**Screening crystals that contain hafnium by band gap**

Task: among 12 crystals that contain hafnium, find one with a band gap of 4.070 eV, within 0.200 eV. Each candidate is calculated separately with r2SCAN in VASP.

Before starting, look at the formation energy of the candidates, which earlier calculations provide:

| candidate | structure | formation energy (eV/atom) |
|---|---|---|
| Ba3HfSn2O9 | Cmmm | -2.9292 |
| Sr3HfNb2O9 | P4/mmm | -3.3283 |
| ZrHf3S8 | P-42m | -1.5521 |
| ZrHf2TiO8 | P-42m | -3.7242 |
| HfNF | half-Heusler | -2.7098 |
| ZrHf3O8 | Pmmm | -3.8202 |
| HfTi6N7 | C2/m | -1.9724 |
| HfTiRu4Si4 | P4/mmm | -0.6755 |
| MgHf4Pt | C2/m | -0.3666 |
| Hf2GeSnO8 | Pmmm | -2.8317 |
| NaLaHfSnO6 | I-4 | -2.9984 |
| ZrHfSiSnO8 | I-4m2 | -3.0133 |

To pick the next candidate, we use a trend seen in earlier results for crystals that contain hafnium: a higher formation energy mostly comes with a smaller band gap.

The first candidate is HfTi6N7, with a band gap of 0.000 eV.

That is too low, so the next candidate should have a lower formation energy: ZrHf3O8, with -3.8202 eV/atom. It gives 3.970 eV.

Since the result lies within the tolerance, the search is over and this crystal is the one sought.